Search over biaxial strain in the (001) plane for a target strain normal to the plane of Na2CO3 (C2/m)

This search looks for the biaxial strain in the (001) plane that gives Na2CO3 (C2/m) a strain normal to the plane of 0.75 % ± 0.10 %. The runs are made with PET-OMat-S+D3(BJ) in UPET 0.3.1. Results can be obtained at -1.5, -0.75, +0.75 and +1.5 % only.

The search starts at +0.75 %. The result is -0.71 %. So far the value is too low. It is known that a crystal that is stretched in a plane usually gets thinner across it. This points to -1.5 % as the next setting. The result is 1.58 %. A linear estimate from the last two runs puts the target at about -0.68 %. The closest setting on offer is -0.75 %. It gives 0.78 %. This is within the tolerance of the target. The search ends with three runs in total.